**Selecting one of the crystals that contain yttrium by its density of states near the Fermi level**

Which of 10 crystals that contain yttrium has a density of states near the Fermi level of 0.560 states/eV per atom, within 0.030 states/eV per atom? To answer this, we calculate the density of states near the Fermi level of one candidate after another with r2SCAN in the unnamed plane-wave code.

The table below lists the mean nearest-neighbour distance of the candidates, as obtained in earlier calculations.

| candidate | structure | mean nearest-neighbour distance (Å) |
|---|---|---|
| YTe | rock salt | 3.08 |
| Y2Si | R-3m | 2.84 |
| YGa5Co | P4/mmm | 2.59 |
| Y2AgAuSb4 | P-4m2 | 2.99 |
| YAgGe | P-62m | 2.81 |
| Y3Mg2Sn | P-3m1 | 3.19 |
| Y2TaAs3O | Immm | 2.47 |
| CaY6Au | P-6m2 | 3.42 |
| YSn3 | Fm-3m | 3.29 |
| Y2AlSi2 | Immm | 2.69 |

The choice is guided by a tendency seen in earlier results for crystals that contain yttrium: a larger mean nearest-neighbour distance mostly goes with a higher density of states near the Fermi level.

1. The first candidate is Y2TaAs3O. Its density of states near the Fermi level comes out as 0.100 states/eV per atom.
2. The value lies below the target, which points to a crystal with a larger mean nearest-neighbour distance. For YAgGe, with 2.81 Å, the result is 0.103 states/eV per atom.
3. Since the value is too low, the next candidate should have a larger mean nearest-neighbour distance. We choose YTe (3.08 Å), which gives 0.571 states/eV per atom.

This crystal is therefore the one sought, and the search ends here.